**Choosing the biaxial strain in the (11-20) plane for a set volume per atom in CdSnO3 (R32)**

Wanted is the biaxial strain in the (11-20) plane at which the volume per atom of CdSnO3 (R32) comes to 13.62 Å³, give or take 0.02 Å³. The answer comes from calculations with MACE-MPA-0 in MACE. Runs are possible only at 0, +1, +2 and +3 %.

The first run, at 0 %, gives 13.37 Å³.

So far the value is too low. It is known that stretching a crystal usually gives it more volume. This points to +2 % as the next setting. The result is 13.63 Å³.

This is within the tolerance of the target. The search ends with two runs in total.